# Search over biaxial strain in the (001) plane for a target mean nearest-neighbour distance of Si4GeSn3 (Cm)

Search over biaxial strain in the (001) plane for Si4GeSn3 (Cm). Target mean nearest-neighbour distance: 2.4775 Å within 0.0020 Å. Each run is an r2SCAN calculation in VASP. The available settings are -1.2, 0, +1.2 and +2.4 %. No others can be run.

At 0 %, the first calculation gives 2.4894 Å. The value so far is too high. It is known that stretching a crystal usually moves its atoms apart. So the next setting is -1.2 %. It gives 2.4767 Å. This is within the tolerance. The search ends here.